### Screening crystals of space group R-3m for a target maximum zone-centre phonon frequency without LO shift

I want to find which of the 15 crystals of space group R-3m reaches a maximum zone-centre phonon frequency without LO shift of 186.02 cm⁻¹, within 20.00 cm⁻¹. To answer this I calculate one candidate at a time with PET-OMat-S in UPET 0.3.1.

From earlier calculations I already have the volume per atom of every candidate. They are listed here.

```
candidate   volume per atom (Å³)
Ba2PI                      41.45
Hf3TaC4                    12.16
Ti2Al3                     16.63
AlGaAg                     19.48
PtGeO2                     12.69
Al2NiCu5                   12.20
CrFeCo4Ge2                 11.86
CuSbS2                     19.02
ZrGeN2                     13.22
Zr2Hf3N5                   11.85
HgSbS2                     23.87
InFe2Co4Si                 12.22
ScTaC2                     11.78
Ni2PtSi4                   13.89
CuPdO2                     11.43
```

Earlier results for crystals of space group R-3m show that those with a larger volume per atom mostly have a lower maximum zone-centre phonon frequency without LO shift. This relation guides the choice among the candidates. For AlGaAg, the first candidate, I get 229.38 cm⁻¹. The value lies above the target, which points to a larger volume per atom. The next candidate is HgSbS2, with 23.87 Å³, and it yields 196.11 cm⁻¹. This crystal meets the criterion, so I stopped after two runs.